Goal: an effective electron mass of 0.30 mₑ, within 0.06 mₑ, among 14 crystals of two elements. One candidate per run, calculated with GLLB-SC in GPAW 26.7.0. The structures were relaxed beforehand with HSE06+D3. From earlier calculations, the candidates have the following values of band gap:

| candidate | structure | band gap (eV) |
|---|---|---|
| CO2 | rutile | 11.299 |
| CO2 | P4_2/mnm | 11.313 |
| MoS2 | P6_3/mmc | 1.524 |
| TiS3 | P2_1/m | 0.694 |
| Te2C | P4_2/mnm | 1.740 |
| GaSe | P-6m2 | 1.835 |
| Se2C | P4_2/mnm | 3.740 |
| CS2 | P4_2/mnm | 4.776 |
| SO2 | Aea2 | 4.787 |
| As2Se3 | C2/m | 1.115 |
| SnSe2 | P6_3mc | 1.285 |
| HfS3 | P2_1/m | 2.028 |
| SnO | Cmce | 2.635 |
| HfSe2 | CdI2 type | 1.176 |

Within crystals of two elements, candidates with a larger band gap have mostly shown a larger effective electron mass in earlier results, which directs the selection.

The first candidate is MoS2, with an effective electron mass of 0.63 mₑ. The result lies above the target, so the search moves to a smaller band gap. As2Se3, at 1.115 eV, gives 0.17 mₑ. Too low. A candidate with a larger band gap is next, SnSe2 (1.285 eV), which gives 0.34 mₑ. The search stops here, since this crystal matches 0.30 mₑ.